# Locating a target volume per atom within crystals of three elements

PBEsol calculations in VASP 6.6.1 are used to identify, among 11 crystals of three elements, a crystal whose volume per atom equals 32.591 Å³ within 0.900 Å³. One candidate is calculated at a time. The table below lists the previously known mean atomic mass of each candidate.

```json
[
  {"candidate": "SrBiSb", "structure": "P4/nmm", "mean atomic mass (u)": 139.45},
  {"candidate": "CdPtH6", "structure": "R-3", "mean atomic mass (u)": 39.19},
  {"candidate": "Cr2AlC", "structure": "P6_3/mmc", "mean atomic mass (u)": 35.75},
  {"candidate": "BiSbTe3", "structure": "Pnma", "mean atomic mass (u)": 142.71},
  {"candidate": "YVO3", "structure": "Pnma", "mean atomic mass (u)": 37.57},
  {"candidate": "TiV3O8", "structure": "Cm", "mean atomic mass (u)": 27.39},
  {"candidate": "Ca2As5P", "structure": "Cm", "mean atomic mass (u)": 60.72},
  {"candidate": "Zr3Cu4Pd", "structure": "Im-3m", "mean atomic mass (u)": 79.28},
  {"candidate": "LuVO4", "structure": "I4_1/a", "mean atomic mass (u)": 48.32},
  {"candidate": "SmCrGe3", "structure": "P6_3/mmc", "mean atomic mass (u)": 84.05},
  {"candidate": "In3BN4", "structure": "R-3m", "mean atomic mass (u)": 51.41}
]
```

In previous results for crystals of three elements, the mean atomic mass and the volume per atom tend to rise together, so a higher mean atomic mass is taken to indicate a larger volume per atom when candidates are selected.

1. The first candidate, Zr3Cu4Pd, yields a volume per atom of 15.798 Å³.
2. As the result is too low, BiSbTe3 is calculated next, its mean atomic mass of 142.71 u being higher. It yields 32.542 Å³.

This crystal is therefore the one sought, and the search was ended after two runs.